The target is a density of 15.13 g/cm³ for AlCuPt2 (P4/mmm), with a tolerance of 0.01 g/cm³. We vary the strain along [110] under uniaxial stress and compute each setting with LDA in Quantum ESPRESSO 7.5. Runs are possible only at -1.5, 0, +1.5 and +3 %, and the search therefore stays within this set.

We begin with a run at 0 %. It gives 15.05 g/cm³. So far the value is too low. We know that stretching a crystal usually lowers its density. The next run therefore uses -1.5 % and returns 15.13 g/cm³. With this result inside the tolerance around the target of 15.13 g/cm³, the search concludes after two runs.